The goal here is to find the biaxial strain in the (0001) plane at which ZrSe2 (R-3m) has a band gap of 0.370 eV, within 0.010 eV. We answer this with r2SCAN+D3(BJ), using VASP. Keep in mind that the settings are fixed in advance. Only -1.5, -0.75, 0, +0.75 and +1.5 % can be used.

At 0 %, the first run gives a value of 0.561 eV. The value is above the target. With only one run, the direction is not yet known, so we try +0.75 % next, which gives 0.626 eV. From the last two runs, a linear estimate gives about −2.20 %. The run at −1.5 %, the nearest setting available, yields 0.366 eV. This is within the tolerance, so the search ends after three runs.